The volume per atom of ZnTe (zinc blende) as a function of the share of Te replaced by O

We look for the share of Te replaced by O that brings the volume per atom of ZnTe (zinc blende) to 12.101 Å³, with a tolerance of 0.900 Å³. The calculations use PBE as implemented in GPAW. We can run calculations at 0, 25, 75 and 100 %, and at no other settings.

Our first run is at 75 % and gives 15.710 Å³. Since the result is too high and the direction is not yet known, a second run at 100 % is needed. It yields 12.330 Å³. Since this lies within the tolerance, no further runs are needed.